The aim is to find, among 10 crystals that contain rhenium, a crystal whose band gap is 0.64 eV to within 0.04 eV. Candidates were calculated one after another using RPBE in SIESTA. The crystal structures used here had previously been relaxed with PBE.

The mean atomic mass is available for all candidates and is tabulated here.

```
candidate  structure  mean atomic mass (u)
Re3MoO12      P4/mmm                 52.91
K2ReI6         Fm-3m                113.98
Re2N        P6_3/mmc                128.81
Ru3Re       P6_3/mmc                122.35
K2ReI4Cl2     I4/mmm                 93.66
K2ReICl5        I4mm                 63.17
K2ReCl6        Fm-3m                 53.01
NbReSi         P-62m                102.40
K2ReI3Cl3       Fmm2                 83.50
TaCoRe          P3m1                142.03
```

The selection is guided by earlier results for crystals that contain rhenium: in these, a higher mean atomic mass mostly goes with a smaller band gap.

The search begins with Ru3Re, which gives 0.00 eV.

To raise the result, a candidate with a lower mean atomic mass is needed. K2ReI3Cl3, at 83.50 u, gives 0.82 eV.

Linear estimate from the last two points: target at a mean atomic mass of about 92.03 u. Closest remaining candidate: K2ReI4Cl2, at 93.66 u. Result: 0.66 eV.

The result falls within the tolerance, so this crystal is the one that was looked for, and the search ends after three runs.